Solving for biaxial strain in the (001) plane: the Drude plasma energy of NaZnSb (P4/nmm)

We look for the biaxial strain in the (001) plane that brings the Drude plasma energy of NaZnSb (P4/nmm) to 1.514 eV within 0.020 eV, using PBEsol in the unnamed code. Only -2, -1, 0, +1 and +2 % are available as settings for the runs.

At 0 %, the first calculation yields 1.773 eV. This exceeds the target, and one point cannot tell the direction. A second run at +2 % gives 1.870 eV. We reverse direction and run at -1 %, which gives 1.604 eV. The last two runs, joined by a straight line, reach the target near -2.0 %. The run at -2 %, the nearest setting, returns 1.508 eV. With this run the target 1.514 eV is met within the tolerance. The search is complete after four runs.

The following table collects the runs in the sequence in which they are carried out.

```
strain (%)  Drude plasma energy (eV)
0                              1.773
2                              1.870
-1                             1.604
-2                             1.508
```